# Adjustment of biaxial strain in the (0001) plane to reach a prescribed mean nearest-neighbour distance for SiC (P6_3mc)

For SiC (P6_3mc), the biaxial strain in the (0001) plane giving a mean nearest-neighbour distance of 1.8745 Å within 0.0020 Å is located with EDIP calculations in LAMMPS 22 Jul 2025. Runs are restricted to -2.4, -1.6, -0.8 and 0 %, and no other settings can be used.

A first run is made at −0.8 %, giving 1.8788 Å.

It is known that stretching a crystal usually moves its atoms apart. With the current value too high, −2.4 % was therefore chosen next, and 1.8579 Å was obtained.

The results at −2.4 % and −0.8 % bracket the target. The next run, at −1.6 %, gives 1.8684 Å.

The search ends without a match. The results for −1.6 % and −0.8 %, which are adjacent settings, bracket 1.8745 Å, yet both fall outside the tolerance. −0.8 % comes closest, at 1.8788 Å. Linear interpolation places the target at roughly −1.13 %.